The aim of this part is to find the biaxial strain in the (0001) plane at which the volume per atom of Na2CO3 (P6_3/mmc) reaches 11.927 Å³, to within 0.008 Å³, using r2SCAN calculations in the unnamed code. Only the settings -1.5, -1, -0.5 and 0 % were available for the runs.

A first run was made at 0 % and gave 12.039 Å³. It is known that stretching a crystal usually gives it more volume. As the current value was too high, this pointed towards -0.5 %, and that run returned 11.985 Å³. A straight line through the last two runs reaches the target at about -1.04 %, so the next run was made at the nearest available setting, -1 %, which gives 11.932 Å³. As this falls within the allowed deviation from 11.927 Å³, the search stopped here, having taken three runs in total.

The table below lists all of the runs described above, in the order in which they were carried out.

```json
[
  {"strain (%)": 0, "volume per atom (Å³)": 12.039},
  {"strain (%)": -0.5, "volume per atom (Å³)": 11.985},
  {"strain (%)": -1, "volume per atom (Å³)": 11.932}
]
```